Which of 12 crystals that contain gallium has a mean nearest-neighbour distance of 2.45 Å, within 0.03 Å? To answer this, the mean nearest-neighbour distance is calculated candidate by candidate at the PET-OMat-S level using UPET.

The mean atomic mass, already known for every candidate, is listed below.

| candidate | structure | mean atomic mass (u) |
|---|---|---|
| Al2GaInN4 | I-4 | 36.82 |
| BaGa4Au3 | P4/mmm | 125.89 |
| Ga2Tl2Te3Se | Fmm2 | 126.25 |
| Ga2In2As3P | Fmm2 | 78.10 |
| SrGa4 | I4/mmm | 73.30 |
| AlGa2BN4 | Pm | 29.16 |
| Al3Ga2InSb6 | P3m1 | 88.81 |
| Ga2Fe6C | P4/mmm | 54.06 |
| Sc2GaInCd2O8 | C2/m | 44.80 |
| GaInSe2 | I4/mcm | 85.62 |
| GaNi5Hg4 | P4/m | 116.55 |
| LiGaTeS | Aem2 | 59.08 |

Earlier results for crystals that contain gallium indicate that those with a higher mean atomic mass mostly also have a larger mean nearest-neighbour distance, and this trend guides the choice of candidates.

1. We begin with GaInSe2, for which the mean nearest-neighbour distance is 2.66 Å.
2. As this exceeds the target, a crystal with a lower mean atomic mass is chosen next: SrGa4, with 73.30 u, which gives 2.78 Å.
3. The calculation for SrGa4 runs against the rule of thumb, moving away from the target, so the mean atomic mass cannot be the only guide. We continue with the remaining candidates. Since the result lies above the target, the next candidate should have a lower mean atomic mass. The choice is Sc2GaInCd2O8 (44.80 u), giving 2.11 Å.
4. The last two results, joined by a straight line, point to a mean atomic mass of about 59.26 u. Among the candidates left, LiGaTeS is nearest, with 59.08 u, and gives 2.45 Å.

The target is reproduced within the tolerance, and this crystal is accordingly selected.